Finding a crystal with a specified minimum direct gap among crystals of three elements

Which of 14 crystals of three elements reaches a minimum direct gap of 2.043 eV, within 0.200 eV? We answer by computing candidates in turn with SCAN in VASP. We used structures relaxed previously with PBEsol. The following table gives the known mean atomic mass for all candidates.

```
candidate  structure  mean atomic mass (u)
HfSnO4          Pmmn                 60.20
Mg2GeO4        P-3m1                 26.46
Y2ZrO5          C2/c                 43.63
ZrMoO5          I4mm                 38.17
SnPb6S7          R-3                113.31
TiSi5C6         P3m1                 21.70
Li8TiO6       P6_3cm                 13.29
Na4LiF5         R-3m                 19.39
La2PbS4        I-42d                 87.61
In3As2P         P3m1                 87.55
ScAl5N6         P3m1                 21.99
LuTlS2          R-3m                110.87
CsPbBr3         Amm2                115.96
Cd2P3I          C2/c                 74.11
```

Previous results on crystals of three elements indicate that the minimum direct gap is mostly smaller where the mean atomic mass is higher. The search relies on this trend.

1. We compute Y2ZrO5 first and obtain 4.953 eV.
2. The result is too high. We therefore pick a crystal with a higher mean atomic mass: SnPb6S7, at 113.31 u. It gives 0.308 eV.
3. The last two results define a straight line. It meets the target at a mean atomic mass of roughly 87.28 u. We take In3As2P (87.55 u), the nearest candidate left, and obtain 0.224 eV.
4. In3As2P does not follow the trend. Its result moves away from the target, so the mean atomic mass is not the sole guide. The search goes on. Since the value is below the target, we try HfSnO4, with a lower mean atomic mass of 60.20 u. This gives 2.506 eV.
5. Fitting a straight line to the last two results gives a mean atomic mass of about 65.75 u. Of the candidates left, Cd2P3I lies closest with 74.11 u. The calculation returns 1.933 eV.

It matches 2.043 eV within the tolerance. The search ends after five runs.